### Screening of crystals that contain ruthenium for a target density of states near the Fermi level

Among 12 crystals that contain ruthenium, the aim was to find one with a density of states near the Fermi level of 0.38 states/eV per atom within 0.03 states/eV per atom. The density of states near the Fermi level was calculated for one candidate at a time with PBE in SIESTA 5.4.2.

Previously calculated values of the mean nearest-neighbour distance for the candidates are summarised below.

| candidate | mean nearest-neighbour distance (Å) |
|---|---|
| PtRuS4 (Cmmm) | 2.357 |
| Al2Ru (P4/mmm) | 2.557 |
| IrRu2 (CdI2 type) | 2.675 |
| Hf2RuWN4 (Pmmm) | 2.221 |
| NiCuRu2 (Pmmm) | 2.569 |
| NbRu2 (cubic Laves) | 2.703 |
| Hf2RuSiN4 (Pmmm) | 2.091 |
| IrRuSi4 (R-3m) | 2.484 |
| HfTiNbRuN4 (P2/m) | 2.172 |
| LaRu3Sn2 (P6/mmm) | 2.806 |
| AlNiAgRu (F-43m) | 2.644 |
| RuSiS4 (Cmmm) | 2.324 |

Among crystals that contain ruthenium, earlier results showed that the density of states near the Fermi level was mostly higher where the mean nearest-neighbour distance was larger, and candidates were chosen accordingly.

For NiCuRu2, the first crystal calculated, the result was 1.24 states/eV per atom. Since the value exceeded the target, the next candidate had a smaller mean nearest-neighbour distance. This was Hf2RuSiN4 (2.091 Å), which gave 0.38 states/eV per atom. This matched the target of 0.38 states/eV per atom within the tolerance, so this crystal was the one being looked for.